This section searches 12 crystals that contain gold for one whose band gap is 1.973 eV, within 0.100 eV. Each candidate is calculated separately with PBE0@PBE in GPAW. Before these calculations, the structures had been relaxed with PBE.

Known values of the mean atomic mass for all candidates are given in the table.

| candidate | mean atomic mass (u) |
|---|---|
| Cs2Au2Br3Cl3 (Fmm2) | 101 |
| Na5AuSO2 (P4/mmm) | 42 |
| NaAuO2 (C2/m) | 63 |
| Na2YAuCl6 (Fm-3m) | 54 |
| Cs2YAuCl6 (Fm-3m) | 76 |
| RbAuC2N2 (R-3) | 56 |
| Au2AsPO8 (C2) | 52 |
| Au2BrCl (I4_1md) | 127 |
| Rb3K3Au2O2 (P-4m2) | 80 |
| Li7AuO4 (R-3m) | 26 |
| CsAgAuCl3 (Ama2) | 91 |
| TaAu3Se3S (R3m) | 130 |

The choice was guided by a trend found in earlier results for crystals that contain gold: where the mean atomic mass is higher, the band gap is mostly smaller.

NaAuO2 is calculated first and gives 3.545 eV. This result is too high, so a crystal with a higher mean atomic mass is taken next: Cs2Au2Br3Cl3, with 101 u. It gives 1.949 eV. This crystal is therefore the one sought.